The biaxial strain in the (001) plane is to be found at which GaInP2 (P-4m2) has a band gap of 1.192 eV, within 0.020 eV. Calculations are done with HSE06@PBE in GPAW. The geometries used here come from an earlier relaxation with PBE. Runs are restricted to the settings -1.5, 0, +1.5 and +3 %.

A first run at 0 % gives 1.482 eV. This lies above the target. For a second point, the run at −1.5 % gives 1.556 eV. The last step went the wrong way. On the other side, +3 % gives 1.202 eV. The target is reached within the tolerance, and the search is stopped.